Rh2O3 (R-3c): finding the biaxial strain in the (10-10) plane that gives the wanted in-plane stress

Goal for Rh2O3 (R-3c): find the biaxial strain in the (10-10) plane that gives an in-plane stress of -3.61 GPa, to within 0.50 GPa. Runs are done in Quantum ESPRESSO at the PBE level. Calculations are limited to -1.5, -0.75, +0.75 and +1.5 %.

Starting at +1.5 %, the calculation gives 4.49 GPa.
Current value too high. As more stretching needs more tensile stress, +0.75 % is the setting to try now. It gives 2.26 GPa.
The last two runs, joined by a straight line, put the target near -1.22 %. Next is -1.5 %, the nearest available, with -4.75 GPa.
The runs at -1.5 % and +0.75 % bracket the target. A run at -0.75 % in between gives -2.36 GPa.
Result: no setting found. The target, -3.61 GPa, lies between what -1.5 % and -0.75 % give. These two are neighbours and both fall outside the tolerance. Of the two, -1.5 % is closer, at -4.75 GPa. A linear estimate places the target near -1.14 %.

For reference, here is the full list of runs so far, oldest first.

| strain (%) | in-plane stress (GPa) |
|---|---|
| 1.5 | 4.49 |
| 0.75 | 2.26 |
| -1.5 | -4.75 |
| -0.75 | -2.36 |